## Screening crystals of space group I-42m by minimum direct gap

Our target is a minimum direct gap of 4.1 eV, within 0.2 eV, among 15 crystals of space group I-42m. The minimum direct gap is calculated one crystal at a time with HSE06@PBE in GPAW 26.7.0. The structures used here had already been relaxed with PBE.

Each candidate's mean atomic mass is known in advance, and the table lists it.

```json
[
  {"candidate": "ZnIn2Se4", "mean atomic mass (u)": 87},
  {"candidate": "Li3AsTe4", "mean atomic mass (u)": 76},
  {"candidate": "BaSrHf2O6", "mean atomic mass (u)": 68},
  {"candidate": "BaZrAl2S6", "mean atomic mass (u)": 47},
  {"candidate": "ZnBe3O4", "mean atomic mass (u)": 20},
  {"candidate": "YAl2BiO6", "mean atomic mass (u)": 45},
  {"candidate": "Si7Ge", "mean atomic mass (u)": 34},
  {"candidate": "BaHf2PbO6", "mean atomic mass (u)": 80},
  {"candidate": "Tl2CdSnTe4", "mean atomic mass (u)": 144},
  {"candidate": "K3NbO8", "mean atomic mass (u)": 28},
  {"candidate": "MgBe3O4", "mean atomic mass (u)": 14},
  {"candidate": "Li3PS4", "mean atomic mass (u)": 23},
  {"candidate": "NaLaZr2O6", "mean atomic mass (u)": 44},
  {"candidate": "BaLi2SnSe4", "mean atomic mass (u)": 73},
  {"candidate": "TlAg2AsO4", "mean atomic mass (u)": 70}
]
```

Among crystals of space group I-42m, a higher mean atomic mass mostly goes with a smaller minimum direct gap, according to earlier results. That helps us pick the next candidate.

Starting with Tl2CdSnTe4, we get 1.0 eV. Below the target, so we choose ZnIn2Se4, whose mean atomic mass of 87 u is lower, and obtain 1.6 eV. Since the result is below the target, we pick BaZrAl2S6, with a lower mean atomic mass of 47 u. Result: 1.4 eV. The rule of thumb fails for BaZrAl2S6, whose result moves away from the target. The mean atomic mass is not everything, so the search goes on. Since the result is below the target, we pick MgBe3O4, with a lower mean atomic mass of 14 u. Result: 7.5 eV. By a linear estimate, the target should sit at a mean atomic mass near 32 u. So we try Si7Ge, whose mean atomic mass of 34 u is closest, and obtain 1.3 eV. Going by a straight line through the last two points, a mean atomic mass of about 25 u should hit the target. The nearest candidate left is Li3PS4 (23 u), giving 3.9 eV. So this is the crystal we wanted, and the search ends here.